The task: among 10 crystals that contain silver, find one with a mean nearest-neighbour distance of 2.611 Å, within 0.010 Å. Each candidate takes a MACE-MPA-0 calculation in MACE 0.3.16, run one after another.

The mean atomic mass of every candidate is already known:

```
candidate,structure,mean atomic mass (u)
Co3Ag3Sb2,P4mm,92.99
Li4ZnAg2Si,R3m,42.12
Ag2Te,I4/mmm,114.45
Ag5PS4Cl2,Amm2,64.12
LaZnAgAs2,P3m1,92.40
Ni4Ag5Sn3,P3m1,94.19
AgAu,P4/mmm,152.42
NiCuAgSn,P2_1/m,87.20
CeCuAgGe2,I-4m2,91.36
MgCoAgSb,Pmn2_1,78.22
```

Among crystals that contain silver, a higher mean atomic mass mostly goes with a larger mean nearest-neighbour distance, according to earlier results. This helps us choose.

1. Candidate one is Co3Ag3Sb2, and its mean nearest-neighbour distance is 2.663 Å.
2. The result is above the target, so we move to a lower mean atomic mass. The crystal NiCuAgSn, at 87.20 u, gives 2.614 Å.

This is the crystal we were looking for.